**Search among crystals that contain silicon for a given minimum direct gap**

Which of 11 crystals that contain silicon has a minimum direct gap of 4.553 eV, within 0.200 eV? Candidates are calculated one after another with PBEsol, run in VASP. Prior to these calculations, all structures had been relaxed with PBE. The candidates, with their known mean atomic mass:

```
candidate	structure	mean atomic mass (u)
Si6GeC7	R3m	23.23
SiO2	I-4	20.03
Si5Ge2C	I-4	37.21
Si3Ge	R3m	39.22
Hf3Si3N8	Imm2	52.27
K2SiF6	Fm-3m	24.47
Si3Ge2	Cm	45.90
Si2SnO6	C2/c	30.10
SiGeO4	P2_12_12	27.45
Si2GeO6	C222	24.98
Si2PbC3	P3m1	49.90
```

Among crystals that contain silicon, a higher mean atomic mass has mostly gone with a smaller minimum direct gap in earlier results. The choice is guided by this.

First candidate: SiO2. Result: 5.668 eV.

The result is too high, so a crystal with a higher mean atomic mass is taken next: Si2GeO6, with 24.98 u. It gives 4.465 eV.

This crystal matches the target, so the search is stopped. Total: two runs.